### Worked example: the pressure at which SnS2 (Fd-3m) reaches a given lattice parameter a

We wish to know the pressure at which the lattice parameter a of SnS2 (Fd-3m) comes to 10.179 Å, give or take 0.010 Å. Calculations with PBEsol+D3(BJ), carried out in SIESTA 5.4.2, will settle the question. The calculations can be carried out only at the following settings: 0, 1, 2 and 3 GPa.

We begin at 0 GPa and obtain 10.249 Å. Our value is too high at this stage. Since pressure usually shortens the lattice parameters, the next setting to try is 1 GPa, and it gives 10.175 Å. With 10.175 Å at 1 GPa, the target of 10.179 Å is met. In total two runs were needed. By interpolation between the runs made, the value would equal 10.179 Å at roughly 0.95 GPa.